Worked example: searching crystals that contain aluminium for a given minimum direct gap

Problem: which of 12 crystals that contain aluminium has a minimum direct gap of 4.091 eV, within 0.100 eV? The minimum direct gap is calculated for one candidate at a time with r2SCAN in VASP 6.6.1.

Here are the candidates together with their volume per atom, taken from earlier calculations.

```
candidate           volume per atom (Å³)
NaZr2AlO6 (Pmm2)                  13.293
YAlGa2N4 (C2/m)                   10.873
Al3InP4 (P-4m2)                   21.674
Al2BAs3 (Imm2)                    19.612
AlIn5SbAs5 (Pm)                   28.571
Al2GaP2N (P3m1)                   17.221
SrHfAl2O6 (P4/mmm)                 9.928
NaAlHg2S4 (I-42m)                 24.262
Al3As2P (Cmc2_1)                  22.035
LuAlGa2O6 (R3)                    10.332
AlGaIn3P5 (R3m)                   23.511
AlGa3Ag4Se8 (C2)                  24.780
```

Here we rely on earlier results for crystals that contain aluminium, in which a larger volume per atom mostly goes together with a smaller minimum direct gap. We begin with AlIn5SbAs5 and obtain 0.250 eV. As the value falls short of the target, the next candidate should have a smaller volume per atom. This is LuAlGa2O6, at 10.332 Å³, which gives 4.069 eV. This is the crystal we were looking for, so the search ends.